**Picking one of the crystals of space group R3m by its minimum direct gap**

Which of these 9 crystals of space group R3m has a minimum direct gap of 4.7 eV, within 0.1 eV? To find out, I calculate the minimum direct gap for one candidate at a time with GLLB-SC in GPAW 26.7.0. These values were computed on structures that had already been relaxed with LDA.

Below, each candidate is listed with its mean atomic mass, which was known beforehand.

```
candidate	mean atomic mass (u)
Si2GeN4	26.40
MgHgSe2	95.71
TlBiTeSe	154.98
Be3CdSe3S	51.05
B2SbAs	54.58
ZnSiN2	30.37
Mg3CdSe3S	56.79
Sn4Se3S5	72.67
HgPbS2	117.98
```

For crystals of space group R3m, earlier results suggest that the mean atomic mass and the minimum direct gap mostly move in opposite directions: a higher mean atomic mass tends to mean a smaller minimum direct gap. I chose the candidates with this in mind. The first calculation, for B2SbAs, gave 1.9 eV. That is too low, so the next candidate has a lower mean atomic mass: Si2GeN4, with 26.40 u. It gave 4.7 eV. Since that is close enough to 4.7 eV, this crystal is the one the search was meant to find, and the search ends after two runs.